I want the band gap of GaIn3TeSe3 (P3m1) to come to 0.20 eV, within 0.01 eV, and I search for the strain along [0001] under uniaxial stress that achieves this with PBE+D3(BJ) calculations in VASP. For this exercise, runs are possible at -2, -1, 0, +1 and +2 % only.

Starting at 0 %, I obtain 0.34 eV. Since the result is too high and one run shows no direction, I add a run at −1 %. It gives 0.27 eV. By a straight line through the two most recent points, the target lies at about −2.0 %. At −2 %, the closest setting I can use, I get 0.20 eV. The result lies within the tolerance, so I am done after three runs.

I summarize the runs described so far in this table, keeping the order in which they were done.

| strain (%) | band gap (eV) |
|---|---|
| 0 | 0.34 |
| −1 | 0.27 |
| −2 | 0.20 |